Pressure and the density of GeSn2C (P-4m2)

The pressure is varied until the calculated density of GeSn2C (P-4m2) comes within 0.02 g/cm³ of 6.20 g/cm³. All runs use PET-OMat-S in UPET 0.3.1. Calculations can be carried out only at the following settings: 0, 2, 4 and 6 GPa.

At 6 GPa, the first run yields 6.36 g/cm³.

At this stage the result was too high. It is known that pressure raises the density. Accordingly, the search moved to 4 GPa, where the calculated value was 6.21 g/cm³. This satisfies the tolerance. In total the search comprised two runs.